The density of Sc2GaInO6 (P-3m1) should come to 4.936 g/cm³, within 0.010 g/cm³. The biaxial strain in the (0001) plane that achieves this is sought with SevenNet-0 in SevenNet 0.13.0. Runs are possible only at -2, -1, 0, +1 and +2 %.

A first calculation at 0 % returns 4.873 g/cm³. So far the result is too low, and stretching a crystal usually lowers its density. That points to -1 %, which gives 4.939 g/cm³. This lies within the tolerance. Done in two runs. Exactly 4.936 g/cm³ lies at about -0.95 %, interpolating between runs.